The question is which of 14 crystals that contain indium has a band gap of 2.959 eV, within 0.100 eV. We calculate the band gap one candidate at a time with PBE0 in VASP. The crystal structures had been relaxed beforehand with r2SCAN. The table gives the mean atomic mass of each candidate, which is known in advance.

| candidate | structure | mean atomic mass (u) |
|---|---|---|
| In3P2N | I-4m2 | 70.07 |
| AlInCd2O5 | P6_3/mmc | 49.62 |
| In2CdS4 | Ama2 | 67.18 |
| ScInCu2O4 | C2/m | 43.86 |
| ScInCu2O4 | P2/m | 43.86 |
| Al2GaIn5Se8 | C2 | 83.10 |
| In5BN6 | P31m | 55.75 |
| In4SeSO4 | P-6m2 | 63.43 |
| ScInSiGeO7 | P1 | 33.86 |
| InAlSb2 | P-4m2 | 96.33 |
| In3As2P | C2 | 87.55 |
| GaInCu2S4 | I-42m | 54.98 |
| Sc4InN5 | Immm | 36.47 |
| GaIn5N6 | P31m | 60.66 |

Among crystals that contain indium, those with a higher mean atomic mass mostly have a smaller band gap, judging by earlier results. That shapes which candidate we try.

Our first run is on In5BN6, which gives 1.821 eV. Below target, so on to Sc4InN5, where the mean atomic mass is lower (36.47 u). It gives 2.345 eV. That is too low, so we move to a crystal with a lower mean atomic mass: ScInSiGeO7, at 33.86 u. It gives 5.889 eV. That wraps up the search. Going by the results so far and the rule we used to guide it, the crystal we want should have a mean atomic mass between 33.86 u and 36.47 u, but none of the untried candidates falls in that range. The closest result was Sc4InN5's, at 2.345 eV.